Find the biaxial strain in the (0001) plane for which the band gap of ScGe2SbTe5 (P3m1) is 0.353 eV, to within 0.006 eV. The band gap comes from rev-vdW-DF2 calculations in Quantum ESPRESSO. The available settings are 0, +1, +2 and +3 %. There are no runs at any other setting.

The first calculation, at 0 %, yields 0.388 eV.

We started at one end of the settings and landed too high. So the search continues on the only side left, with +2 %, giving 0.339 eV.

Draw a straight line through the last two points: it hits the target near +1.4 %. We take +1 %, the closest setting, and get 0.370 eV.

So the target of 0.353 eV is bracketed by the neighbours +1 % and +2 %, yet both fall outside the tolerance. That ends the search with no setting found. +2 % is closest, giving 0.339 eV. On a straight line between the two, the target would sit at about +1.5 %.